### Finding the biaxial strain in the (010) plane at which Sr3ZrSn2O9 (Cmmm) reaches a chosen mean nearest-neighbour distance

The question here is at which biaxial strain in the (010) plane the mean nearest-neighbour distance of Sr3ZrSn2O9 (Cmmm) reaches 2.1994 Å, within 0.0010 Å. Calculations with PBEsol in VASP 6.6.1 answer it. Keep in mind that we can only run the calculations at -2, -1, 0, +1 and +2 %, so the answer has to be one of those settings.

The first run, at 0 %, gives 2.1950 Å. The current result is too low, and stretching a crystal usually moves its atoms apart. Putting those two together, the next setting to try was +1 %. It gave 2.1997 Å. That is close enough to 2.1994 Å, so no further runs were needed. Exactly 2.1994 Å would lie at about +0.94 %, judging by interpolation between the runs.